**Screening films that contain nitrogen for a required minimum direct gap**

Among 12 films that contain nitrogen, we want the one whose minimum direct gap lies within 0.07 eV of 0.32 eV. We calculate the minimum direct gap for one candidate at a time with PBEsol, using VASP.

The mean nearest-neighbour distances of the candidates, known from earlier calculations, are as follows:

```
candidate         crystal structure                    film  mean nearest-neighbour distance (Å)
Y2Si3N4O3(100)              P-42_1m                   7.6 Å                                1.732
LiSi2N3(110)                 Cmc2_1                  13.8 Å                                1.753
Sc2GaInN4(110)               P4/mmm                   4.5 Å                                2.124
Al2In2AsN3(010)                  Cm                   7.0 Å                                1.987
GaIn2AsN2(11-20)               P3m1                   7.2 Å                                2.095
GeSn2N4(010)                 P2_1/m                   6.6 Å                                1.887
Al3SbPN(010)                     Cm                   5.4 Å                                2.086
ScAlN2(010)                      Cm                  10.2 Å                                1.910
YSc2InN4(010)                  C2/m                   8.2 Å                                2.151
Sr4MgZnN4(100)                 Cmmm                   5.4 Å                                2.149
Al2GaB3N6(10-10)               P31m                   4.3 Å                                1.578
YScInN3(001)                      –  10 Å, Y at the surface                                2.207
```

Earlier results for films that contain nitrogen show that those with a larger mean nearest-neighbour distance mostly have a smaller minimum direct gap. We use this to guide the choice of the next candidate.

The first candidate is Al3SbPN(010), and its minimum direct gap comes out at 0.45 eV.

Too high. We move to a crystal with a larger mean nearest-neighbour distance, namely GaIn2AsN2(11-20) (2.095 Å), which gives 0.39 eV.

That result is within the tolerance, so this crystal is the one sought.